To find the biaxial strain in its plane at which the minimum direct gap of GaIn3S4 (single layer) comes to 1.952 eV within 0.020 eV, we ran PBE calculations in FLEUR MaX-R8.1. We did not relax the structures again. They had been relaxed earlier with PBEsol. Only the settings -1, -0.5, 0, +0.5 and +1 % were available for the runs.

A first run was made at 0 % and gave 2.132 eV. Too high. With only one point the direction was unclear, so we ran a second calculation at -1 %, which gave 2.314 eV.

Following a straight line through the last two points, the target should be reached near +0.99 %. We used +1 %, the nearest available setting, and obtained 1.951 eV. This was within the tolerance, so the search ended after three runs.